The formation energy of Na6MnCl8 (Fm-3m) should come to −1.7075 eV/atom, within 0.0020 eV/atom. I searched for the share of Na replaced by K that does this, using PBEsol in Quantum ESPRESSO. We can only run it at 0, 33.3, 66.7, 83.3 and 100 %.

At 83.3 %, the result was −1.7937 eV/atom.

That is too low. One run doesn't tell which way to go, so I ran a second one at 66.7 %. It gave −1.7566 eV/atom.

A linear estimate from the last two runs puts the target near 45 %. I used 33.3 %, the closest setting available. The result was −1.7108 eV/atom.

That went the right way, but not far enough. Next was 0 %, further on. It gave −1.7025 eV/atom.

No setting hits the target. 0 % and 33.3 % sit next to each other, and −1.7075 eV/atom falls between their results. Neither is close enough. The best is 33.3 % at −1.7108 eV/atom. Linear interpolation puts the target at about 20 %.